This record addresses the following question: at which biaxial strain in the (010) plane does the density of NiPtSi2 (Pmn2_1) reach 9.597 g/cm³, within 0.020 g/cm³? The answer is determined by calculations with PBE in VASP 6.6.1. Calculations are available only at the following settings: -3.6, -2.4, -1.2 and 0 %.

The search begins at 0 %, where the result is 9.271 g/cm³.

As stretching a crystal usually lowers its density, and the value obtained so far was too low, the search continued with -1.2 %. The result was 9.388 g/cm³.

A linear estimate from the last two results places the target near -3.3 %. The closest setting, -3.6 %, gives 9.584 g/cm³.

This is within the tolerance, and the search ends here.

A complete list of the runs described above follows, arranged in the order of execution.

```
strain (%)  density (g/cm³)
0                     9.271
-1.2                  9.388
-3.6                  9.584
```